# Finding a crystal with a chosen ionisation energy among films that contain indium

We have 8 films that contain indium and want one whose ionisation energy is 5.50 eV, give or take 0.07 eV. We calculate the ionisation energy for one candidate after another with PBEsol in CP2K 2026.2. We take the crystal structures as relaxed beforehand with PBE, and compute everything here on top of them. Earlier calculations tell us the band gap of all the candidates. Let us write them down.

| candidate | crystal structure | film | band gap (eV) |
|---|---|---|---|
| InBiO3(100) | Pnma | 6.1 Å | 1.7 |
| InAlN2(110) | I-42d | 5.0 Å | 0.6 |
| LiInTe2(110) | I-42d | 4.6 Å | 1.6 |
| In2AsP(110) | I-42d | 8.6 Å | 1.0 |
| In3SbAsN(11-20) | P3m1 | 4.2 Å | 1.3 |
| AlIn4P5(11-20) | R3m | 8.3 Å | 1.4 |
| Sc4AlInN6(010) | Cmmm | 13.4 Å | 0.4 |
| Al5In2N7(0001) | – | 15 Å, In at the surface | 0.4 |

Here the band gap helps us. For films that contain indium, earlier results show that a larger band gap mostly means a higher ionisation energy, so we pick candidates accordingly.

We try InBiO3(100) first and find 5.74 eV. Too high. We move to a smaller band gap and take AlIn4P5(11-20), whose band gap is 1.4 eV. It gives 5.51 eV. The calculation for AlIn4P5(11-20) gives 5.51 eV, and that meets the target.